## A worked example: biaxial strain in the (11-20) plane and the density of CrInO3 (R3c)

Here we search for one setting. What biaxial strain in the (11-20) plane brings the density of CrInO3 (R3c) to 6.284 g/cm³? We accept any result within 0.020 g/cm³. The runs use UPET with PET-OMat-S. Runs are possible at -2, -1, 0, +1 and +2 %, and at no other setting.

Run one, at 0 %, gives 6.178 g/cm³. So far the value is too low. Since stretching a crystal usually lowers its density, the search moves to -1 %. That run gives 6.250 g/cm³. We moved toward the target but stopped short. The next run is at -2 %, further on. The result is 6.325 g/cm³. Neither -2 % nor -1 % works. They are neighbouring settings, and the target of 6.284 g/cm³ lies between their results, but outside the tolerance of each. The best we can offer is -1 %, with 6.250 g/cm³. A straight line between the two points crosses the target at about -1.5 %.